Solution: picking one of the crystals that contain oxygen with a set bulk modulus

The task is to find, among 10 crystals that contain oxygen, one with a bulk modulus of 120 GPa within 5 GPa. Each candidate is calculated in turn with PBEsol in VASP. Earlier calculations give the following values of formation energy for the candidates.

| candidate | structure | formation energy (eV/atom) |
|---|---|---|
| SrCrO2 | P4/mmm | -2.18 |
| NiSb2O6 | P-31m | -1.26 |
| Li2TaCo3O8 | R-3m | -1.81 |
| Si2GeSnO8 | Immm | -2.20 |
| BaW2PbO8 | I-4 | -2.31 |
| MgHg3O4 | Pmmm | -0.80 |
| LiNbO2 | P6_3/mmc | -2.53 |
| MgSc4ZnO8 | F-43m | -3.19 |
| ZrSi2GeO8 | P2/m | -2.61 |
| ZrZnO3 | R3c | -2.64 |

Earlier results for crystals that contain oxygen show that those with a higher formation energy mostly have a lower bulk modulus. This guides the choice of the next candidate.

1. For ZrZnO3, the first candidate, the calculation gives 174 GPa.
2. That is too high, so a crystal with a higher formation energy comes next: SrCrO2, with a formation energy of -2.18 eV/atom. It gives 120 GPa.

This is the crystal that was looked for, so the search ends here.